At what thickness of a film with (11-20) faces does the surface energy of InAg (P3m1) reach 0.403 J/m², within 0.006 J/m²? We answer this with PBE calculations in VASP 6.6.1. Pick from 4.9, 6.5, 8.2 and 9.8 Å. Those are the only settings we can run.

Our first setting is 8.2 Å. It gives 0.377 J/m². Too low. We do not yet know which way the setting should move. A second run at 9.8 Å gives 0.373 J/m². The last change went the wrong way. So we switch sides and run at 6.5 Å. The result is 0.404 J/m². The search ends here, after three runs, since this result meets the target within the tolerance.